# Picking one of the crystals of three elements by its density

Among 13 crystals of three elements, we look for a density of 5.8 g/cm³. Anything within 0.3 g/cm³ will do. The density comes from r2SCAN+D3(BJ)-ATM calculations in the unnamed plane-wave code, done for one candidate after another.

The table below lists the mean atomic mass of each candidate. These values are already known.

```
candidate,structure,mean atomic mass (u)
Sn2Bi2O7,Fd-3m,70
La4Se3S,Pm-3m,103
MgZn3Se4,Cm,67
H2C7S6,P-1,19
C4S3N5,P-1,18
AgGaS2,I-42d,60
InCuSe2,I-42d,84
NaNbO3,R3m,33
MgTaPt2,P4/mmm,149
MgZnSe2,Pmc2_1,62
TaMoS4,P-6m2,68
YGa3O6,R3,39
ScAlN2,P4/mmm,25
```

In earlier results for crystals of three elements, mean atomic mass and density mostly rise together. So we pick candidates by their mean atomic mass.

1. Our first calculation is for H2C7S6. It gives 2.0 g/cm³.
2. With the result below the target, the search moved to AgGaS2, whose mean atomic mass is higher at 60 u, and obtained 4.7 g/cm³.
3. Since the value is too low, a crystal with a higher mean atomic mass is chosen next. This is Sn2Bi2O7, with 70 u, and it gives 8.5 g/cm³.
4. From a straight line through the last two results, we expect the target near a mean atomic mass of 63 u. Among those left, MgZnSe2 is nearest, with 62 u. There we get 4.2 g/cm³.
5. A linear estimate from the last two results points to a mean atomic mass near 65 u. The closest remaining candidate is MgZn3Se4, with 67 u. Its result is 4.8 g/cm³.
6. To bring the value up, the next candidate has a higher mean atomic mass: TaMoS4 (68 u). The result is 5.9 g/cm³.

This crystal is the one we were looking for.